The aim is to find the thickness of a film with (001) faces at which the density of states near the Fermi level of WSi2 (I4/mmm) equals 1.155 states/eV per atom, within a tolerance of 0.040 states/eV per atom. The calculations use LDA in Quantum ESPRESSO. The crystal structures had been relaxed beforehand with PBE. The set of settings at which calculations were possible is limited to 3.9, 7.9, 11.8 and 15.7 Å.

The first calculation, at 15.7 Å, gives 0.402 states/eV per atom. A value that is too low at an extreme setting leaves only one direction open. Accordingly, 11.8 Å was examined next, and it gave 0.533 states/eV per atom.

The value approached the target without reaching it, so the setting is taken further, to 7.9 Å, where the result is 0.639 states/eV per atom. The last step moved the value in the right direction but not far enough, so the next calculation goes further, to 3.9 Å. It gives 1.128 states/eV per atom. With this result inside the tolerance, the search is complete after four runs.

The runs described above are collected in the following table, in the order in which they were carried out.

```json
[
  {"thickness (Å)": 15.7, "DOS within 0.2 eV of the Fermi level (states/eV per atom)": 0.402},
  {"thickness (Å)": 11.8, "DOS within 0.2 eV of the Fermi level (states/eV per atom)": 0.533},
  {"thickness (Å)": 7.9, "DOS within 0.2 eV of the Fermi level (states/eV per atom)": 0.639},
  {"thickness (Å)": 3.9, "DOS within 0.2 eV of the Fermi level (states/eV per atom)": 1.128}
]
```